The target is a maximum atomic spin moment of 1.5 μB, with a tolerance of 0.1 μB, among 10 crystals that contain zinc. Each candidate is calculated in turn with LDA in CP2K.

The table below lists the volume per atom of each candidate, taken from earlier calculations.

```json
[
  {"candidate": "TiZnPbS4 (R3m)", "volume per atom (Å³)": 21.25},
  {"candidate": "ZnFeO2 (P4/mmm)", "volume per atom (Å³)": 9.44},
  {"candidate": "MnZnSe2 (Cm)", "volume per atom (Å³)": 22.28},
  {"candidate": "MnZnTe2 (P-3m1)", "volume per atom (Å³)": 22.52},
  {"candidate": "MnZnTe2 (R3m)", "volume per atom (Å³)": 28.49},
  {"candidate": "MnZn3 (P4/mmm)", "volume per atom (Å³)": 12.65},
  {"candidate": "ZnNi2O4 (spinel)", "volume per atom (Å³)": 9.37},
  {"candidate": "ZnCo3NiCu3 (P-6m2)", "volume per atom (Å³)": 10.77},
  {"candidate": "ZnNi2O4 (I4_1/a)", "volume per atom (Å³)": 9.37},
  {"candidate": "ZnNiO2 (R-3m)", "volume per atom (Å³)": 8.98}
]
```

Guided by earlier results for crystals that contain zinc, the search assumes that a larger volume per atom mostly means a larger maximum atomic spin moment.

1. For MnZnSe2, the first candidate, the result is 4.4 μB.
2. The result exceeds the target. Moving to a smaller volume per atom, the next candidate is ZnCo3NiCu3 (10.77 Å³), which gives 1.5 μB.

The search ends here, since this crystal meets the target of 1.5 μB.